**Search over pressure for a target lattice parameter b of H4C9N2O (C2/m)**

To find the pressure giving H4C9N2O (C2/m) a lattice parameter b of 15.778 Å (tolerance 0.010 Å), a series of r2SCAN+D3(BJ) calculations was run in the unnamed plane-wave code. Only the settings 0, 0.5, 1, 1.5 and 2 GPa can be run.

At 0 GPa, the calculated value is 15.958 Å. Pressure usually shortens the lattice parameters, and the value so far is too high. The next run accordingly uses 0.5 GPa and yields 15.875 Å. The linear estimate is 1.08 GPa. The next run is therefore at 1 GPa, and it gives 15.819 Å. A straight line through the last two points meets the target at about 1.37 GPa, so the next run is at 1.5 GPa, the nearest available setting. It gives 15.772 Å. This meets the target of 15.778 Å within the tolerance, and the search stops here.

The table below gives the complete sequence of runs.

```
pressure (GPa)   b (Å)
0               15.958
0.5             15.875
1               15.819
1.5             15.772
```